Among 9 films that contain sulfur, which one has a work function of 5.3 eV to within 0.1 eV? I find out by calculating candidates one by one with LDA, in SIESTA. Earlier calculations give the following values of mean nearest-neighbour distance for the candidates.

```
candidate,crystal structure,film,mean nearest-neighbour distance (Å)
CdS(110),rock salt,5.7 Å,2.63
Ru2SO3(100),–,"9 Å, S at the surface",1.96
ScS(001),rock salt,10.3 Å,2.50
NiS(10-10),NiAs type,8.8 Å,2.28
Ni3TeS2(001),–,"14 Å, Te at the surface",2.28
Co3Se3S(001),–,"11 Å, S at the surface",2.21
Ni3S2(0001),R32,4.7 Å,2.16
TiS(11-20),WC type,11.3 Å,2.41
Cr3Te2S(10-10),–,"10 Å, S at the surface",2.65
```

I choose candidates with the help of earlier results for films that contain sulfur: in these, the mean nearest-neighbour distance and the work function mostly move in opposite directions, so a larger mean nearest-neighbour distance points to a smaller work function.

1. For CdS(110), the first candidate, the result is 4.9 eV.
2. Too low. I therefore pick ScS(001), whose mean nearest-neighbour distance is smaller at 2.50 Å, and obtain 3.0 eV.
3. With ScS(001) the value moved the wrong way, which shows that mean nearest-neighbour distance is not the only factor. I carry on. Since the result lies below the target, I choose a candidate with a smaller mean nearest-neighbour distance. It is Ru2SO3(100) (1.96 Å), and the result is 5.6 eV.
4. The value exceeds the target. Next comes Co3Se3S(001), with a larger mean nearest-neighbour distance of 2.21 Å, and it gives 5.3 eV.

This crystal meets the target of 5.3 eV, so the search ends here.